For In2BP3 (I-4m2), a density of 4.68 g/cm³ is wanted, within 0.01 g/cm³. The biaxial strain in the (001) plane that gives it is found from PET-OMAD-S calculations in UPET. No settings other than -3.6, -2.4, -1.2 and 0 % can be used for the runs.

A first run at 0 % gives 4.61 g/cm³. -1.2 % is chosen next. The reason is that the current value is too low and stretching a crystal usually lowers its density. The run at -1.2 % gives 4.68 g/cm³. This lies within the tolerance of the target. The search is finished after two runs.